We now use GPAW and r2SCAN to find out at what thickness of a film with (100) faces the electron affinity of GeO2 (rutile) comes to 5.96 eV, allowing a tolerance of 0.01 eV. We are limited to a fixed set of settings here, namely 4.4, 6.6, 8.9 and 11.1 Å, so no other values can be chosen.

Our first calculation is at 11.1 Å. The result is 6.04 eV. Our first run sat at one end of the range of settings, and the value it gave was too high. The only way forward is towards the other end, so we try 8.9 Å next and obtain 5.97 eV. That is close enough to the target of 5.96 eV, and we can stop.